# Screening crystals that contain tantalum by mean nearest-neighbour distance

Using r2SCAN in the unnamed code, we search 11 crystals that contain tantalum for one with a mean nearest-neighbour distance of 2.686 Å, allowing a deviation of 0.020 Å. Candidates are calculated one at a time.

The table below lists the mean atomic mass of each candidate, which is already known.

| candidate | mean atomic mass (u) |
|---|---|
| TaO2 (Pa-3) | 70.98 |
| TaAlPt2 (P4/mmm) | 149.52 |
| Ta2CrRuN2 (P4mm) | 90.50 |
| TaFePb2O6 (I4/m) | 74.72 |
| Ti2TaNbN4 (Cmmm) | 53.20 |
| HfTaV2Ge2 (P4mm) | 101.10 |
| Ta2Si3Ge (F222) | 86.46 |
| TaAlRhRu (P4mm) | 102.98 |
| Ta8Ni3Pt (Ibam) | 151.56 |
| LiTa2HO6 (R3) | 46.58 |
| TaN (NiAs type) | 97.48 |

The choice of candidate is guided by earlier results for crystals that contain tantalum, in which a higher mean atomic mass mostly came with a larger mean nearest-neighbour distance.

The search starts with Ti2TaNbN4, which gives 2.150 Å.

That is too low. Moving to a higher mean atomic mass, we take TaAlRhRu, whose mean atomic mass is 102.98 u. Its result is 2.617 Å.

The value falls short of the target, so we go to a higher mean atomic mass. For TaAlPt2 (mean atomic mass 149.52 u), the result is 2.685 Å.

Since this is close enough to 2.686 Å, we have found the crystal and stop here after three runs.